A target Young's modulus among crystals of three elements

The search covers 11 crystals of three elements. Target: a Young's modulus of 169.1 GPa, within 10.0 GPa. Each candidate is calculated in turn, with r2SCAN in the unnamed plane-wave code. Earlier calculations supply the volume per atom for each candidate. The table below gives them.

```json
[
  {"candidate": "AlGaRu2", "structure": "Heusler", "volume per atom (Å³)": 13.4},
  {"candidate": "TiSnO4", "structure": "Cmmm", "volume per atom (Å³)": 11.3},
  {"candidate": "V2FeW", "structure": "Heusler", "volume per atom (Å³)": 13.0},
  {"candidate": "HgCdTe2", "structure": "Cm", "volume per atom (Å³)": 35.4},
  {"candidate": "InFeCo2", "structure": "Heusler", "volume per atom (Å³)": 13.1},
  {"candidate": "Sc2AlRu", "structure": "P4/mmm", "volume per atom (Å³)": 17.6},
  {"candidate": "CuAgPt", "structure": "half-Heusler", "volume per atom (Å³)": 16.5},
  {"candidate": "AlGa3P4", "structure": "P-4m2", "volume per atom (Å³)": 20.3},
  {"candidate": "LaMg2Ge2", "structure": "P-3m1", "volume per atom (Å³)": 25.1},
  {"candidate": "ScAl3O6", "structure": "R-3", "volume per atom (Å³)": 9.8},
  {"candidate": "MnCo2Si", "structure": "Heusler", "volume per atom (Å³)": 10.9}
]
```

Earlier results for crystals of three elements show a trend. Those with a larger volume per atom mostly have a lower Young's modulus. This guides the choice.

First up: AlGaRu2, with a calculated Young's modulus of 290.0 GPa. Too high. AlGa3P4, with a larger volume per atom of 20.3 Å³, comes next. It yields 139.0 GPa. The linear estimate calls for a volume per atom near 18.9 Å³. The closest remaining candidate is Sc2AlRu, with 17.6 Å³. The result is 165.2 GPa. This is the crystal that was looked for. The search took three runs.